Which of these 10 crystals that contain germanium has a band gap of 3.71 eV, within 0.08 eV? To find out, I calculate the band gap for one candidate at a time with vdW-DF-C09 in SIESTA 5.4.2. We already have the mean nearest-neighbour distance of each candidate from earlier calculations. I have listed them here:

```
candidate	mean nearest-neighbour distance (Å)
Ti2GeO6 (C222)	1.780
CdGeP2 (I-42d)	2.411
MgGeN2 (R-3m)	2.103
Fe2GeP (P-6m2)	2.296
Ge3C (P3m1)	2.145
SiGe (wurtzite)	2.416
ZrTiGe2 (Pmn2_1)	2.636
Ge5Se6S4 (P-3m1)	2.531
ZrGe2SnO8 (C222)	1.952
GeSnS2 (Pmn2_1)	2.581
```

Among crystals that contain germanium, a larger mean nearest-neighbour distance has mostly gone with a smaller band gap in earlier results. That helped decide which candidate to try. Starting with MgGeN2, the result was 2.07 eV. The value is too low, so the next choice was Ti2GeO6, whose mean nearest-neighbour distance is smaller at 1.780 Å. It came out at 3.76 eV. That matches the target of 3.71 eV within the tolerance, so this is the crystal I was looking for. It took two runs to find it.